# Looking among crystals of space group R3m for one with a given volume per atom

Which of these 10 crystals of space group R3m has a volume per atom of 12.06 Å³, give or take 0.80 Å³? One candidate at a time, PET-MAD-S 1.6 calculations in UPET answer that. The table lists the known mean atomic mass for each candidate.

\begin{tabular}{lr}
\hline
candidate & mean atomic mass (u) \\
\hline
GeSn3C4 & 59.60 \\
In7Sb5As2 & 111.60 \\
Al7AsP6 & 32.12 \\
AlGa4P5 & 46.07 \\
CdHg3Te3S & 141.13 \\
Ge5Sn4C & 85.00 \\
KTaS3 & 63.25 \\
Y2Sc4InN7 & 40.75 \\
Cu2HN & 35.53 \\
AlCdSbTe & 97.19 \\
\hline
\end{tabular}

For crystals of space group R3m, earlier results suggest that a higher mean atomic mass usually comes with a larger volume per atom, so the choice follows that trend. The first candidate is Cu2HN, and its volume per atom comes out as 9.46 Å³. Too low. Moving to a higher mean atomic mass, the next candidate is AlGa4P5 at 46.07 u, giving 20.29 Å³. From a linear estimate, the target should be near a mean atomic mass of 38.06 u. Among the remaining crystals, Y2Sc4InN7 (40.75 u) is closest and gives 12.40 Å³. This crystal matches 12.06 Å³ within tolerance, which ends the search.